At which biaxial strain in the (0001) plane does the electronic permittivity of SiO2 (P3_221) reach 2.55, within 0.01? We answer this with PBEsol calculations in Quantum ESPRESSO. Keep in mind that runs can be done at -2.4, -1.2, 0, +1.2 and +2.4 % and nowhere in between.

Start with 0 %: the result is 2.49.

The result lies below the target. A second run at −1.2 % shows which way to go: it gives 2.52.

A straight line through the last two runs reaches the target at about −2.4 %. The nearest available setting is −2.4 %, which gives 2.55.

This is within the tolerance, so the search stops here.